**Finding the strain along [001] under uniaxial stress that gives GeSnSb4Te8 (Cm) a chosen volume per atom**

We want to know at which strain along [001] under uniaxial stress the volume per atom of GeSnSb4Te8 (Cm) comes to 34.95 Å³, allowing a deviation of 0.05 Å³. Calculations with PBE in VASP give the answer. Keep in mind that the settings are fixed in advance. Only -2, -1, 0, +1 and +2 % can be used.

The first run, at 0 %, gives 34.56 Å³.

We know that stretching a crystal usually gives it more volume. With the current value too low, this points to +1 % as the next setting, which gives 34.81 Å³.

The last two runs define a straight line, which crosses the target at about +1.6 %. At +2 %, the nearest available setting, the result is 35.06 Å³.

Here the search stops without success. The results for the neighbouring settings +1 % and +2 % fall on opposite sides of 34.95 Å³, and both miss the tolerance. The closer one is +2 %, at 35.06 Å³. A straight-line estimate between them gives about +1.6 %.

The following table shows each of the runs described above, in chronological order.

```
strain (%)  volume per atom (Å³)
0                          34.56
1                          34.81
2                          35.06
```